## Finding the biaxial strain in the (110) plane that gives TaRuPb2O6 (P4/mmm) the wanted density

Using UPET with PET-OMat-S, I searched for the biaxial strain in the (110) plane at which the density of TaRuPb2O6 (P4/mmm) comes to 10.18 g/cm³, within 0.02 g/cm³. The runs are limited to the following settings: -2, -1, 0, +1 and +2 %.

Starting at 0 % gives 9.95 g/cm³. The value so far is too low. Since stretching a crystal usually lowers its density, the next run goes to -2 %, which gives 10.17 g/cm³. That is within the tolerance, so the search stops here.